**Finding the share of Ge replaced by Ti at which GeO2 (P3_121) reaches a target lattice parameter c**

At which share of Ge replaced by Ti does the lattice parameter c of GeO2 (P3_121) reach 5.89 Å, within 0.03 Å? We answer this with PBE calculations in VASP. The available settings are 0, 33.3, 66.7 and 100 %. Runs at any other setting are not possible.

The first setting is 100 %. It gives 6.32 Å. The first run already sat at an end of the range and came out too high. So the search can only move in one direction. We try 66.7 % next. It gives 6.10 Å.

The linear estimate from the last two runs is about 35 %. The closest setting we can use is 33.3 %. There the result is 5.87 Å. It is within the tolerance. So three runs were enough to reach the target.

The runs are summed up in the table that follows. They appear in the order in which they were made.

\begin{tabular}{lr}
\hline
share replaced (\%) & c (Å) \\
\hline
100 & 6.32 \\
66.7 & 6.10 \\
33.3 & 5.87 \\
\hline
\end{tabular}